Which of 11 crystals of the WC type has a Fermi velocity of 3.3 ×10⁵ m/s, to within 0.2 ×10⁵ m/s, is determined by calculating one candidate after another with SCAN in VASP. The mean nearest-neighbour distance of each candidate, known from earlier calculations, is listed in the following table.

| candidate | mean nearest-neighbour distance (Å) |
|---|---|
| GaN | 2.15 |
| TiTe | 2.78 |
| AlP | 2.55 |
| MoP | 2.45 |
| HfCu | 2.76 |
| CuRh | 2.61 |
| AgIr | 2.69 |
| NbC | 2.28 |
| CoW | 2.61 |
| WN | 2.19 |
| RuW | 2.71 |

Earlier results for crystals of the WC type show that those with a larger mean nearest-neighbour distance mostly have a lower Fermi velocity. This was used to guide the choice of candidates.

A first calculation is performed for MoP and yields a Fermi velocity of 6.6 ×10⁵ m/s. Since the value is too high, the search moves to a larger mean nearest-neighbour distance. For RuW, with 2.71 Å, 5.5 ×10⁵ m/s is obtained. This result is too high, so a crystal with a larger mean nearest-neighbour distance is taken next: TiTe, with a mean nearest-neighbour distance of 2.78 Å. It gives 2.1 ×10⁵ m/s. A straight line through the last two results places the target at a mean nearest-neighbour distance of about 2.76 Å. Of the remaining candidates, HfCu (2.76 Å) comes closest and gives 3.4 ×10⁵ m/s. This crystal is thus the one sought, and no further candidates were calculated. In total, four runs were made.